CdS (wurtzite): setting the minimum direct gap by changing the thickness of a film with (10-10) faces

For CdS (wurtzite), the thickness of a film with (10-10) faces is changed until the minimum direct gap is 1.529 eV, within 0.030 eV. All runs are done with revPBE+D3(BJ) in CP2K. The structures used here were relaxed with PBEsol before these calculations were made. Only the values 3.6, 7.1, 10.7 and 14.3 Å can be sampled in the calculations.

The starting point is 10.7 Å. It gives 1.637 eV. The value is too high. With one run, the direction is not yet known. A second run at 3.6 Å gives 2.203 eV.

That step went the wrong way. Turning back, the run at 14.3 Å gives 1.543 eV. This value is close enough to the target. The search is complete after three runs.